We have 15 crystals that contain nitrogen. We look for one with a minimum direct gap of 4.620 eV, within 0.200 eV. Each candidate is calculated separately with GLLB-SC, using GPAW 26.7.0. Before these calculations, the structures had been relaxed with PBE.

We start from the mean atomic mass, which is known for all candidates:

| candidate | structure | mean atomic mass (u) |
|---|---|---|
| Ge3Sn3N8 | P-6 | 49.0 |
| BaNa2MgPNO8 | P3 | 27.2 |
| GaN | NiAs type | 41.9 |
| HfSi2N4 | Pm | 41.5 |
| Li3N | P6/mmm | 8.7 |
| GaN | wurtzite | 41.9 |
| YN | rock salt | 51.5 |
| Ga3InN4 | Pm | 47.5 |
| Sc2AlGaB2N6 | Cm | 24.4 |
| B6PN5 | Cm | 13.8 |
| NbNO | P2_1/c | 41.0 |
| Al7BN8 | Pm | 19.5 |
| Sc2Al3BN6 | P3m1 | 22.1 |
| ScGaN2 | C2/m | 35.7 |
| Si4GeSnN8 | Pm | 29.7 |

To choose, we look at earlier results for crystals that contain nitrogen. There, a smaller minimum direct gap mostly goes with a higher mean atomic mass.

The first candidate is GaN (wurtzite). Its minimum direct gap comes out as 2.898 eV. The value is below the target. The next candidate should have a lower mean atomic mass. We take BaNa2MgPNO8, whose mean atomic mass is 27.2 u. The result is 7.871 eV. A straight line through the last two results puts the target at a mean atomic mass of about 36.8 u. Of the crystals left, ScGaN2 comes nearest, with 35.7 u. It gives 2.807 eV. A linear estimate from the last two results gives a mean atomic mass of about 32.7 u. Among the crystals left, Si4GeSnN8 is nearest, at 29.7 u. There we get 4.531 eV. Done. Si4GeSnN8 gives 4.531 eV, which meets the target of 4.620 eV.